For Ba2Hf2SO5 (Pmmm), the pressure is sought at which the band gap comes to 2.035 eV, with a tolerance of 0.005 eV. Each run uses PBEsol as implemented in SIESTA. The calculations used structures previously relaxed with PBE. The available runs are restricted to the settings 0, 3, 6, 9 and 12 GPa.

A first calculation at 0 GPa gives 2.071 eV. Because the initial run was made at the extreme setting and its value was too high, the search could continue in one direction only. At 6 GPa the value is 2.022 eV. A straight line through the last two runs reaches the target at about 4.4 GPa. The nearest available setting is 3 GPa, which gives 2.046 eV. No available setting reproduces the target of 2.035 eV within the tolerance. It lies between the results for the neighbouring settings 3 GPa and 6 GPa, of which 3 GPa is closer, with 2.046 eV. Linear interpolation between the two gives about 4.4 GPa.